Finding the biaxial strain in the (010) plane at which MgZnO2 (Cm) reaches a target mean nearest-neighbour distance

Question: at which biaxial strain in the (010) plane does the mean nearest-neighbour distance of MgZnO2 (Cm) reach 1.9658 Å, within 0.0004 Å? Calculations with rigid-ion Morse in LAMMPS 22 Jul 2025 answer it. Runs are possible only at -1, -0.5, 0, +0.5 and +1 %.

The first try uses 0 % and yields 1.9680 Å. With the value too high, the search turns to -1 %, because stretching a crystal usually moves its atoms apart. The run gives 1.9643 Å.

A straight line through the last two results puts the target at roughly -0.59 %. At -0.5 %, the nearest setting available, the value is 1.9660 Å. The result is close enough to the target of 1.9658 Å. The search stops here.